Among 11 crystals of four elements, I looked for one with a Young's modulus of 127.79 GPa, within 10.00 GPa, calculating the Young's modulus with SevenNet-l3i5 in SevenNet for one candidate at a time. For each candidate, the mean nearest-neighbour distance has been calculated previously and is given in the following table.

```
candidate,structure,mean nearest-neighbour distance (Å)
HfNiRuSi2,Cccm,2.4202
Ge3SnTe2S2,Pm,2.6342
TaVMoC3,P3m1,2.1472
CoHgAsBr,P3m1,2.3834
TiAl4CoNi2,Pmmm,2.5006
Sr2HfSnN4,C2/m,2.3488
Ti3CoPd2Ge3,Amm2,2.4855
ZrHfGe2O8,C222,1.9540
CaTaNO2,P4/mmm,2.1736
BaSrNF,R3m,2.6953
LaLuNb2O8,C2,1.9832
```

For crystals of four elements, earlier results indicate that the Young's modulus is mostly lower where the mean nearest-neighbour distance is larger. The choice of candidates followed this.

I began with Sr2HfSnN4, whose Young's modulus came out as 198.37 GPa.

This value is too high. A larger mean nearest-neighbour distance was called for, so I chose TiAl4CoNi2, at 2.5006 Å, which gave 126.45 GPa.

That result identifies the crystal I was looking for, and no further candidates were examined.